Finding the share of S replaced by Se that gives MgS (rock salt) the wanted band gap

In this exercise, the share of S replaced by Se is varied until the band gap of MgS (rock salt) lies within 0.04 eV of 1.63 eV. The band gap is calculated with LDA in CP2K. Keep in mind that calculations are possible at 0, 50, 75 and 100 % only.

We start at 0 % and obtain 2.48 eV. Since the starting setting was an extreme one and its result came out too high, the search can only move in one direction. Trying 75 % gives 1.65 eV. The target of 1.63 eV is now met within the tolerance, and the search is complete.